Effective hole mass among crystals that contain aluminium

Exercise: which of 14 crystals that contain aluminium has an effective hole mass of 0.225 mₑ, within 0.040 mₑ? The effective hole mass is calculated one candidate at a time with r2SCAN in VASP 6.6.1. For each candidate, the band gap from earlier calculations is:

```
candidate,structure,band gap (eV)
Al3GaPN3,Cm,0.75
AlGa2InSb4,P-42m,0.45
Al4As3P,R3m,1.73
Al3In5N8,P3m1,0.90
Al3AsP2,P3m1,1.69
AlGaInN3,P6_3mc,1.32
AlGa4InN6,P3m1,1.24
BaAl2SnO6,I-42m,1.38
Sc3Zn2AlO8,R-3m,3.87
Al5GaSb6,P3m1,1.00
LiAlSe2,Pna2_1,3.85
YAlGaInO6,R3,3.47
Sc2AlN3,Immm,0.88
SrAl2P2,P6_3/mmc,0.37
```

The choice is guided by a trend seen in earlier results for crystals that contain aluminium: a larger band gap mostly comes with a larger effective hole mass.

1. Start with LiAlSe2. The result is 0.759 mₑ.
2. This result is too high. A crystal with a smaller band gap is tried next. That is YAlGaInO6, with a band gap of 3.47 eV. It gives 2.284 mₑ.
3. The rule of thumb fails for YAlGaInO6: its result is further from the target. The band gap does not account for everything, so the search goes on. Since the value exceeds the target, the next candidate should have a smaller band gap. The choice falls on SrAl2P2 (0.37 eV), which gives 0.222 mₑ.

The search therefore ends with this crystal.